**Selection from crystals that contain titanium by formation energy**

To identify which of 13 crystals that contain titanium has a formation energy of -2.8611 eV/atom, within 0.1000 eV/atom, candidates are calculated singly with PBE in VASP. Previously calculated values of mean nearest-neighbour distance are as follows.

<table>
<tr><th>candidate</th><th>mean nearest-neighbour distance (Å)</th></tr>
<tr><td>BaTiO2 (R3m)</td><td>2.0814</td></tr>
<tr><td>ZrTiSiSnO8 (I-4m2)</td><td>1.8475</td></tr>
<tr><td>Hf2TiO6 (Immm)</td><td>2.1351</td></tr>
<tr><td>TiMnCd2O6 (P4/mmm)</td><td>2.0472</td></tr>
<tr><td>TiVCo2 (Pmm2)</td><td>2.4997</td></tr>
<tr><td>TiSnO4 (P2_1/c)</td><td>2.0035</td></tr>
<tr><td>TiSi2O6 (C2/c)</td><td>1.6587</td></tr>
<tr><td>HfTi3WC5 (R3m)</td><td>2.1902</td></tr>
<tr><td>HfTiCN (Pm)</td><td>2.1714</td></tr>
<tr><td>Ti2VWO8 (Pmmm)</td><td>1.9692</td></tr>
<tr><td>TiNiRuSi2 (I-4m2)</td><td>2.4190</td></tr>
<tr><td>Gd3TiC (Pm-3m)</td><td>2.7107</td></tr>
<tr><td>Ti3Sb (Pm-3n)</td><td>2.6868</td></tr>
</table>

Among crystals that contain titanium, those with a larger mean nearest-neighbour distance have mostly had a higher formation energy in earlier results, and the search uses this as a guide.

The calculation for Ti2VWO8, chosen first, gives a formation energy of -2.5459 eV/atom. Since the value exceeds the target, a crystal with a smaller mean nearest-neighbour distance is chosen next. This is ZrTiSiSnO8, at 1.8475 Å, which gives -2.4831 eV/atom. The result of ZrTiSiSnO8 did not follow the working rule and moved away from the target. Other factors besides the mean nearest-neighbour distance are involved, and further candidates are calculated. With the result too high, the search turns to a smaller mean nearest-neighbour distance. TiSi2O6, with 1.6587 Å, gives -2.8615 eV/atom. This crystal therefore meets the criterion, and the search stops after three runs.